### Selection among lead-doped crystals by substitution energy

Which of 10 lead-doped crystals has a substitution energy of 3.09 eV, within 0.10 eV? The substitution energy is calculated with SevenNet-l3i5 in SevenNet 0.13.0, one candidate at a time. Values of distance to the site's neighbours, known from earlier calculations, are as follows for each candidate.

```
candidate  crystal structure                      defect  mean distance to neighbours (Å)
Al4Ga3P7                 R3m  Pb-doped, cell of 42 atoms                            2.634
AlInSbAs                P3m1  Pb-doped, cell of 36 atoms                            2.861
TiAlNi2              Heusler  Pb-doped, cell of 32 atoms                            2.713
NaMgBO3                 C2/c  Pb-doped, cell of 36 atoms                            2.645
SiO2                  rutile  Pb-doped, cell of 48 atoms                            2.082
Li2PtSb                F-43m  Pb-doped, cell of 32 atoms                            2.847
NaBi2            cubic Laves  Pb-doped, cell of 24 atoms                            3.284
GaInTe2               I4/mcm  Pb-doped, cell of 32 atoms                            3.559
In4AsP3                   Cm  Pb-doped, cell of 32 atoms                            2.733
AlInAs2                P-4m2  Pb-doped, cell of 32 atoms                            2.791
```

For lead-doped crystals, earlier results suggest that a larger distance to the site's neighbours usually comes with a lower substitution energy, so the choice follows that trend.

The calculation for Pb-doped AlInAs2, the first candidate, gives a substitution energy of 0.82 eV. This is too low, so a crystal with a smaller distance to the site's neighbours is taken next: Pb-doped NaMgBO3, with 2.645 Å. It gives 3.13 eV. After two runs, Pb-doped NaMgBO3 is found to meet the target with 3.13 eV.